Which share of Bi replaced by Y gives Bi2SeO2 (I4/mmm) a volume per atom of 17.747 Å³, to a tolerance of 0.040 Å³? Runs with r2SCAN in the unnamed code settle the question. Runs can be performed only at 0, 25, 50, 75 and 100 %.

Starting at 50 %, one obtains 17.991 Å³. The value exceeds the target. As one run does not reveal the direction, 100 % is tried next, giving 17.632 Å³. Drawing a straight line through the two latest results gives roughly 84 %. The run is made at 75 %, the nearest available, and returns 17.811 Å³. No available setting meets the target. Settings 75 % and 100 % are adjacent and bracket 17.747 Å³, yet both miss it by more than the tolerance. The nearer result, 17.811 Å³, comes from 75 %, and a straight line between the two results crosses the target at roughly 84 %.